**Tuning the strain normal to the plane of In2SeS (P-6m2) by biaxial strain in the (0001) plane**

For In2SeS (P-6m2), the biaxial strain in the (0001) plane is varied until the strain normal to the plane comes within 0.100 % of 1.376 %, with each setting calculated in SIESTA at the vdW-DF-C09 level. Runs are possible at the following settings only: -2, -1, +1 and +2 %.

Starting at -1 %, the first result is 0.710 %. The next setting is -2 %, since the value so far is too low and a crystal that is stretched in a plane usually gets thinner across it. The run with -2 % returns 1.397 %. This result is accepted as within the tolerance, and the search is concluded.